## Finding the biaxial strain in the (001) plane that gives MgZnO2 (P4/mmm) a chosen band gap

Task: find the biaxial strain in the (001) plane that brings the band gap of MgZnO2 (P4/mmm) to 3.540 eV. The result may deviate by 0.030 eV. We compute with G0W0@PBE in VASP. A separate relaxation with PBEsol gave the crystal structures. The available settings are -1.2, 0, +1.2 and +2.4 %. No others can be used.

The search begins at +1.2 %. This gives 3.189 eV. This is too low. One run does not show which way to go. A second run at +2.4 % gives 3.027 eV. The linear estimate from the last two runs is about -1.4 %. We run the nearest setting, -1.2 %. The result is 3.543 eV. The result is close enough to 3.540 eV. No further run is needed.